Which of 12 crystals of space group Cmmm reaches a formation energy of −2.317 eV/atom, within 0.100 eV/atom? We compute candidates one by one using r2SCAN in VASP.

Earlier calculations supply the volume per atom of the candidates. They appear in the following table.

```
candidate,volume per atom (Å³)
AlWSe4,22.5
Hf3GeO8,10.3
HfTa7N8,10.8
AuPd3,15.6
ZrSiO4,10.3
Ga4TeSeO4,14.2
VW3Si8,13.2
TaMo,16.7
ScAsO4,10.6
TiMo7,15.7
Al4CoCuPt2,13.3
Al6Co2RhRu3,12.6
```

The choice follows a trend from earlier results: in crystals of space group Cmmm, the volume per atom and formation energy mostly rise together, so a larger volume per atom points to a higher formation energy.

1. Starting candidate TiMo7. Result: −0.030 eV/atom.
2. Since the value is too high, we try ZrSiO4, which has a smaller volume per atom (10.3 Å³). Result: −3.120 eV/atom.
3. Linear estimate: a volume per atom of about 11.7 Å³. Nearest remaining candidate: HfTa7N8 (10.8 Å³). Result: −1.106 eV/atom.
4. That is too high, so we move to a crystal with a smaller volume per atom: ScAsO4, at 10.6 Å³. It gives −2.362 eV/atom.

This crystal fits −2.317 eV/atom, so the search closes after four runs.